Matching a set value of density in a screen of crystals of space group R-3m that contain chlorine

The question addressed was which of 8 crystals of space group R-3m that contain chlorine attains a density of 3.66 g/cm³, within 0.10 g/cm³. The density was calculated successively for single candidates, using PBEsol with VASP.

The following table lists the candidates together with their known mean atomic mass.

```
candidate,mean atomic mass (u)
Na2Cl,27.1
Mg2SbCl,51.5
YCl,62.2
Zn2PCl,49.3
CaSnCl6,46.4
Mg2PCl,28.8
AgCl,71.7
Mg2NCl,24.5
```

Earlier results for crystals of space group R-3m that contain chlorine show that those with a higher mean atomic mass mostly have a higher density. This is used to guide the choice of candidates.

The first candidate was Mg2NCl, for which a density of 2.94 g/cm³ was obtained. Since the last result was too low, a candidate with a higher mean atomic mass was taken. For Mg2PCl (28.8 u), 2.40 g/cm³ was obtained. Contrary to the rule of thumb, the result for Mg2PCl departed from the target. The mean atomic mass alone is thus insufficient as a guide, and the search was continued. A result below the target was obtained, so CaSnCl6 was selected, having a higher mean atomic mass of 46.4 u. The calculation gave 2.15 g/cm³. Against expectation, the value for CaSnCl6 lies further from the target. Evidently the mean atomic mass does not determine the outcome alone. The search was continued. Since the last result was too low, a candidate with a higher mean atomic mass was taken. For YCl (62.2 u), 3.66 g/cm³ was obtained. The target of 3.66 g/cm³ is thus met within the tolerance, and the search is concluded after four runs.